Using Quantum ESPRESSO at the PBEsol level, I search 11 crystals of space group I-4 that contain nitrogen for a volume per atom of 12.4 Å³, with a tolerance of 0.2 Å³, calculating one candidate at a time.

For guidance, the table below gives the known mean atomic mass of each candidate.

```
candidate  mean atomic mass (u)
Ca2TiGeN4                 32.09
MgAl2GeN4                 25.87
YScGa2N4                  41.17
BNO4                      14.80
Mg2SiGeN4                 25.67
ZrSi5N8                   24.55
Zn2GaPN4                  35.94
Si5GeN8                   23.22
YGa2InN4                  49.90
AlGaIn2N4                 47.80
Ga4As2PN                  59.21
```

Among crystals of space group I-4 that contain nitrogen, a higher mean atomic mass has mostly gone with a larger volume per atom in earlier results, and I rely on this to choose among the candidates.

The first candidate is Ga4As2PN, for which I obtain 18.6 Å³. Too high. A crystal with a lower mean atomic mass comes next, namely MgAl2GeN4 at 25.87 u, which gives 11.1 Å³. A straight line through the last two results puts the target at a mean atomic mass of about 31.65 u. Of the remaining candidates, Ca2TiGeN4 (32.09 u) comes closest and gives 13.7 Å³. For a target of 12.4 Å³, the results so far narrow the expected mean atomic mass to the interval from 25.87 u to 32.09 u. None of the untried candidates lies within this interval, and the search therefore ends without a hit. The best result, obtained for Ca2TiGeN4, was 13.7 Å³.